Target: a mean nearest-neighbour distance of 1.8111 Å (tolerance 0.0060 Å) for Si3SnO8 (Pmmm), adjusted through the share of Si replaced by Ge. Method: MACE-MPA-0, MACE 0.3.16. Calculations are available only at 0, 33.3, 66.7 and 100 %.

The initial calculation at 66.7 % yields 1.8868 Å. Since the result exceeds the target and one run does not indicate the direction, a second calculation was made at 33.3 %. It yields 1.8555 Å.

The value approached the target but did not reach it. The next run, at 0 %, yields 1.8136 Å. This is within the tolerance, and the search ends after three runs.